**Screening of crystals of space group I-4m2 for a target volume per atom**

Which of 12 crystals of space group I-4m2 has a volume per atom of 9.327 Å³, within 0.700 Å³? The volume per atom is calculated with PBEsol in VASP, one candidate at a time. The table lists the known mean atomic mass of every candidate.

| candidate | mean atomic mass (u) |
|---|---|
| Zn3Be2Se4S | 56.21 |
| TiMoC | 51.94 |
| Mg3Hg2Se5 | 86.90 |
| Cd5Se2S3 | 81.62 |
| LiTa2SbN4 | 68.33 |
| Li2MnCoO4 | 23.97 |
| LiZnInS2 | 50.25 |
| In2GeTe4 | 116.10 |
| Ta2Si3C5 | 50.62 |
| TaSi4Ge5 | 65.64 |
| MnMoB2 | 43.13 |
| Al2In3N5 | 46.85 |

Among crystals of space group I-4m2, a higher mean atomic mass has mostly gone with a larger volume per atom in earlier results, and the search uses this as a guide. Starting with Li2MnCoO4, the result is 8.076 Å³. Too low, so the search moves to a higher mean atomic mass. The choice is MnMoB2, with 43.13 u, which gives 9.169 Å³. This crystal meets the target of 9.327 Å³ within the tolerance and is the one that was looked for.